At which biaxial strain in its plane does the minimum direct gap of MoTeSe (single layer) come to 1.24 eV, within 0.01 eV? We answer this with LDA calculations in FLEUR MaX-R8.1. The geometry of each crystal was first relaxed with PBE. Only the following settings can be computed: 0, +0.5, +1 and +1.5 %.

A run at 0 % comes first. It returns 1.29 eV.

An extreme setting was tried first. The value there is too high. Only one direction is left open. Setting +0.5 % is run next. It yields 1.24 eV.

The result is close enough to 1.24 eV. No further run is needed.